### Locating a desired electron affinity among single layers

I searched 13 single layers for an electron affinity of 2.42 eV within 0.07 eV. The electron affinity of each candidate was computed individually with PBE0@PBE in GPAW. The geometry of each crystal comes from a prior relaxation with PBE.

For each candidate, the band gap was already available from earlier calculations. These values are as follows.

| candidate | band gap (eV) |
|---|---|
| GaN | 4.168 |
| WMoSe4 | 2.678 |
| Bi3SbTe2Se4 | 2.016 |
| AuCl | 4.040 |
| Sb2Te3 | 1.789 |
| Si5GeAs3P3 | 3.048 |
| Sb2Se3 | 1.528 |
| Bi4Te3Se3 | 1.942 |
| Bi2Sb2Te2SeS3 | 1.380 |
| HfPtSe4 | 2.170 |
| Al3Se2S | 3.430 |
| Bi2As4Te3Se6 | 1.727 |
| Bi4TeS5 | 2.196 |

In earlier results for single layers, those with a larger band gap mostly had a smaller electron affinity. I relied on this when choosing the next candidate. I began with Bi4TeS5, which gave 4.83 eV. The value was too high. AuCl has a larger band gap (4.040 eV) and gave 2.75 eV. To bring the value down, I chose GaN, whose band gap is larger at 4.168 eV. Its result was 2.42 eV. With this result inside the tolerance, this crystal is the one sought, found after three runs.